Search among crystals that contain tellurium for a crystal with a prescribed elastic constant C13

The aim was to identify, among 11 crystals that contain tellurium, a crystal whose elastic constant C13 is 16 GPa to within 1 GPa, with each candidate calculated in turn by PBEsol in GPAW 26.7.0. From earlier calculations, the volume per atom is available for all candidates. These values are listed below.

\begin{tabular}{lrr}
\hline
candidate & structure & volume per atom (Å³) \\
\hline
HfSnTe4 & I-4 & 35.863 \\
HfSiTe & P4/nmm & 20.878 \\
MgCdHgTe3 & P3m1 & 33.885 \\
SrMgTe2 & P4/mmm & 31.679 \\
Zn3Te2Se & I-4m2 & 25.865 \\
ZnCdHgTe3 & P3m1 & 31.988 \\
In3AgSb2Te2 & P-4m2 & 33.565 \\
HgTe & P3\_121 & 29.784 \\
Mg3Te2Se & P3m1 & 30.789 \\
Zn2HgTeSe2 & P3m1 & 26.240 \\
GeSn2Te2Se & P3m1 & 27.660 \\
\hline
\end{tabular}

Earlier results for crystals that contain tellurium show that those with a larger volume per atom mostly have a lower elastic constant C13. This guides the choice among the candidates.

1. A first calculation for HfSiTe gives 42 GPa.
2. With the result above the target, we turned to SrMgTe2, whose volume per atom of 31.679 Å³ is larger, and found 15 GPa.

Since this lies within the tolerance, this crystal is the one that was looked for, and two runs were needed in all.